We want to find the biaxial strain in the (001) plane at which the volume per atom of Fe (bcc) reaches 11.1 Å³, within 0.1 Å³. To answer this, we run PET-OMat-S calculations in UPET. For this question, results are available only for -2, -1, 0, +1 and +2 %.

A first run at +1 % gives a value of 11.5 Å³.

We know that stretching a crystal usually gives it more volume. With the current value too high, this points to -1 % as the next setting, and the run there gives 11.3 Å³.

If we draw a straight line through the last two results, it meets the target near -3.0 %. We therefore run at -2 %, the closest available setting, and obtain 11.1 Å³.

The result is within the tolerance of the target value, so no further runs are needed. In total the search took three runs.